This brief seeks the biaxial strain in the (10-10) plane that brings the minimum direct gap of K5AuAs2 (P6_3/mmc) to 0.387 eV within 0.007 eV, using PBEsol in VASP. The choice of setting is confined to -0.8, 0, +0.8 and +1.6 %.

First run: 0.433 eV at 0 %.

The value is too high. With only one run the direction is unknown, so a second run follows at +1.6 %, giving 0.332 eV.

The straight line through the two most recent runs meets the target at about +0.73 %. At +0.8 %, the nearest setting, the result is 0.383 eV.

That meets the target of 0.387 eV within the tolerance, and the search stops after three runs.